The aim is a volume per atom of 34.2 Å³ for CdTe (zinc blende), within 0.1 Å³. The biaxial strain in the (001) plane required is searched for with r2SCAN in GPAW. Calculations are available for -3, -2, -1 and 0 % only.

The search is started at 0 %, which gives 34.9 Å³. It is known that stretching a crystal usually gives it more volume. As the current value is too high, −2 % is run next and gives 34.5 Å³. From the last two runs, a straight line suggests about −3.5 %. The closest setting available is −3 %, which yields 34.2 Å³. The target of 34.2 Å³ is met within the tolerance, and the search is stopped.